For B6O (R-3m), I want the strain along [1-100] under uniaxial stress that puts the volume per atom at 7.275 Å³, within 0.008 Å³. The runs use PET-MAD-S 1.6+D3(BJ) in UPET. The available settings are -1.6, -0.8, 0, +0.8 and +1.6 %, and I have no runs between them.

The first run, at 0 %, gives 7.193 Å³.

The value so far is too low. Since stretching a crystal usually gives it more volume, I moved to +1.6 %, which gave 7.276 Å³.

That is close enough to the target of 7.275 Å³, and the search ends here.